# Picking from crystals of space group Im-3m the crystal closest to a target elastic constant C12

Question: which of 11 crystals of space group Im-3m has an elastic constant C12 of 181 GPa, within 7 GPa? We calculate the elastic constant C12 with PBEsol in VASP 6.6.1, one candidate at a time. Earlier calculations give the formation energy for each candidate, as follows.

| candidate | formation energy (eV/atom) |
|---|---|
| Ta7Ag | 0.12 |
| Cs3RbBr4 | -1.87 |
| Cs3RbCl4 | -1.98 |
| Cs3RbI4 | -1.68 |
| Al3InNi4 | -0.48 |
| Nb3W5 | -0.07 |
| Sc4Al3Ru | -0.50 |
| K4Br3Cl | -1.83 |
| Cs3RbF4 | -2.58 |
| Mn3AlNi4 | -0.14 |
| NbAu7 | 0.17 |

For crystals of space group Im-3m, earlier results point one way: a higher formation energy mostly comes with a higher elastic constant C12. The choice of candidate follows this.

The first run, for Cs3RbF4, gives 7 GPa.

Too low, so we go to a higher formation energy: Al3InNi4 (-0.48 eV/atom), which gives 144 GPa.

On a straight line through the last two points, the target needs a formation energy of roughly 0.09 eV/atom. Nearest among those left: Ta7Ag, at 0.12 eV/atom. It gives 168 GPa.

Too low. So next a crystal with a higher formation energy: NbAu7, whose formation energy is 0.17 eV/atom. It gives 181 GPa.

That fits, so the search stops with this crystal after four runs.